Selecting among crystals that contain mercury by maximum zone-centre phonon frequency without LO shift

Using r2SCAN in the unnamed code, the maximum zone-centre phonon frequency without LO shift was computed candidate by candidate to find, among 10 crystals that contain mercury, one at 158.0 cm⁻¹ within 6.0 cm⁻¹. The volume per atom of each candidate, known from earlier calculations, is listed below.

| candidate | structure | volume per atom (Å³) |
|---|---|---|
| CdHg2Te3 | C2 | 32.93 |
| LaAl3Hg | I4mm | 21.81 |
| MgHgSe2 | I-42d | 27.82 |
| TiCu2HgTe4 | I-42m | 28.94 |
| CdHg2Te2Se | P3m1 | 33.28 |
| LuHg | CsCl type | 23.70 |
| Zn2Hg2TeSe2S | P3m1 | 26.52 |
| Al3Hg | P-6m2 | 17.90 |
| CdHgTeSe | R3m | 32.30 |
| HgCdSe2 | Cm | 29.20 |

The selection relied on a trend observed earlier for crystals that contain mercury: where the volume per atom was larger, the maximum zone-centre phonon frequency without LO shift was mostly lower.

1. First, 343.1 cm⁻¹ was obtained for LaAl3Hg.
2. To lower the result, we selected CdHgTeSe, whose volume per atom of 32.30 Å³ was larger, and obtained 157.9 cm⁻¹.

The result met the target of 158.0 cm⁻¹ within the tolerance, and this crystal was taken as the one sought.